The task was to find the share of Bi replaced by Sb at which the volume per atom of BiI3 (R-3) reached 40.8 Å³, within 0.1 Å³. This was determined with PBE+D3(BJ) calculations in VASP. Runs were possible only at 0, 25, 50, 75 and 100 %.

The first run, at 25 %, gave 41.7 Å³. The result exceeded the target, and a single run did not show which way to go. A second run at 75 % gave 40.8 Å³. This satisfied the target value, 40.8 Å³, within the tolerance. The search was stopped after two runs.